A screen of crystals that contain lanthanum for a chosen minimum direct gap

Using the unnamed code with r2SCAN+D4, we calculate the minimum direct gap of 8 crystals that contain lanthanum one at a time, until one reaches 4.364 eV within 0.070 eV.

Earlier calculations give the volume per atom of each candidate, listed below.

```
candidate        volume per atom (Å³)
LaBiTeO2 (I4mm)                21.071
LaAlO3 (R-3c)                  10.826
La2O3 (P-3m1)                  16.297
La4TeSO4 (Cmmm)                21.024
LaClO (P4/nmm)                 19.451
LaCuO2 (R-3m)                  17.956
LaGaO3 (R-3c)                  11.701
LaGaO3 (Imma)                  11.700
```

Among crystals that contain lanthanum, a larger volume per atom has mostly gone with a smaller minimum direct gap in earlier results, and the search uses this as a guide.

First up is La4TeSO4: 2.865 eV.

Too low. Moving to a smaller volume per atom, we try La2O3 (16.297 Å³) and get 4.344 eV.

With this result, the crystal that was looked for is found after two runs.